Using SevenNet-0 in SevenNet, we look for the share of Zn replaced by Cd that brings the volume per atom of Mg2Zn3O5 (Imm2) to 12.32 Å³, within 0.10 Å³. What we have to work with is a fixed set of settings, namely 0, 33.3, 66.7 and 100 %.

Beginning at 66.7 %, the result is 14.06 Å³.

That's above the target. Since one run can't tell us the direction, we add a run at 33.3 %, which gives 13.18 Å³.

Following a straight line through the last two results lands us near 1 %. Running at the closest setting, 0 %, we get 12.38 Å³.

That is within the tolerance of the target, so the search stops here.